The question is which of 8 crystals that contain tin has an elastic constant C11 of 87.17 GPa, within 2.00 GPa. The elastic constant C11 is calculated with GFN1-xTB in tblite 0.8.0, one candidate at a time. Earlier calculations already give the volume per atom of every candidate. They are listed below.

```
candidate         volume per atom (Å³)
Si2Ge7Sn (R3m)                  24.555
Ge3Sn (P-6m2)                   26.353
Si4Ge7Sn3 (R3m)                 25.113
GeSn (P-3m1)                    28.551
Si3Sn5 (R3m)                    29.016
Si2Sn (I4_1/amd)                25.013
GeSnC14 (P-42m)                  7.305
Si5Sn3 (P-43m)                  25.585
```

Earlier results for crystals that contain tin point to a rule that holds for most of them: a larger volume per atom goes with a lower elastic constant C11. The candidates were picked on that basis.

I started with Si5Sn3. Its elastic constant C11 comes out as 99.81 GPa.

Above the target. Ge3Sn has a larger volume per atom, 26.353 Å³, and gives 97.80 GPa.

Too high. I moved to a larger volume per atom with GeSn (28.551 Å³), which gives 65.02 GPa.

After three runs, I have stopped the search with nothing found. The results and the search rule put the volume per atom of the wanted crystal between 26.353 Å³ and 28.551 Å³, with 87.17 GPa as the aim, but no candidate left untried lies in that interval. The closest was Ge3Sn, with 97.80 GPa.